The question is at which biaxial strain in the (001) plane the volume per atom of HfNiSi2 (Pmn2_1) reaches 14.164 Å³, within 0.020 Å³. I answer it with PBEsol calculations in the unnamed plane-wave code. The protocol allows runs at 0, +0.75, +1.5 and +2.25 % and at no other settings.

I begin with a run at 0 % and obtain 13.787 Å³.

The result so far is too low. Since stretching a crystal usually gives it more volume, I move to +0.75 %, which gives 13.913 Å³.

Drawing a straight line through the last two runs puts the target at roughly +2.24 %. I take +2.25 %, the nearest available, and get 14.171 Å³.

With 14.171 Å³ at +2.25 %, the target of 14.164 Å³ is met. I needed three runs.